This section looks for a transverse speed of sound of 1.768 km/s, within 0.040 km/s, among 9 crystals of space group I4/mmm that contain sulfur. We compute the transverse speed of sound of each candidate separately, with MACE-MPA-0 in MACE 0.3.16.

The following table lists the mean nearest-neighbour distance of the candidates. All values come from earlier calculations.

| candidate | mean nearest-neighbour distance (Å) |
|---|---|
| Nb2S5 | 2.35 |
| Sn3Te2S | 3.00 |
| Pb4TeSe2S | 3.07 |
| Ba2Hf2S5O | 2.54 |
| In3Te2S | 2.93 |
| Ba2Ti2S5O | 2.46 |
| Ge3Te2S | 2.80 |
| Pb3Te2S | 3.09 |
| Pb5Se4S | 3.06 |

The choice follows a trend seen in earlier results for crystals of space group I4/mmm that contain sulfur. Those with a larger mean nearest-neighbour distance mostly have a lower transverse speed of sound. The search begins with Pb3Te2S, which gives a transverse speed of sound of 1.603 km/s. This is too low. So a crystal with a smaller mean nearest-neighbour distance is next: Sn3Te2S, with a mean nearest-neighbour distance of 3.00 Å. It gives 1.833 km/s. The last two results define a straight line. It meets the target at a mean nearest-neighbour distance of about 3.03 Å. Pb5Se4S, at 3.06 Å, is nearest among those left. It yields 1.689 km/s. The search aimed at 1.768 km/s. From the results and the guiding rule, the mean nearest-neighbour distance of the wanted crystal should fall between 3.00 Å and 3.06 Å. No untried candidate lies there. The value for Sn3Te2S, 1.833 km/s, came closest. The search therefore ended without a result.